## Screening crystals of four elements for a target Debye temperature

Here is how I searched 14 crystals of four elements for a Debye temperature of 473 K, within 10 K. The runs used PET-OMat-S in UPET, one candidate at a time. The table lists the mean nearest-neighbour distance of every candidate. These values come from earlier calculations.

```
candidate    structure  mean nearest-neighbour distance (Å)
AlGaPN              Pm                                 2.06
MgMnZnN3            Cc                                 1.86
MnCuAuPt          Pmm2                                 2.70
NbAlCuRh          P4mm                                 2.62
YScIn2N4            C2                                 2.32
Hf2CrMoN4         P4mm                                 2.14
TiNi3Ru3W         Pmm2                                 2.61
HfTi2WSi4           Pm                                 2.51
Mg2Fe3Co3C2       P4mm                                 2.04
CoPt6IrSi8          Cm                                 2.39
In2WMoAs2         C2/m                                 2.75
FeCuAuPt          Pmm2                                 2.67
Al2GaIn2Sb5         Cm                                 2.73
GaIn2As2P         Imm2                                 2.51
```

Earlier results help here. For crystals of four elements, those with a larger mean nearest-neighbour distance mostly show a lower Debye temperature. So the mean nearest-neighbour distance guides the search. First up was Al2GaIn2Sb5. The result was 226 K. The result was below the target. So I went to a smaller mean nearest-neighbour distance and chose Hf2CrMoN4 (2.14 Å). That gave 474 K. This one fits, so I stopped here.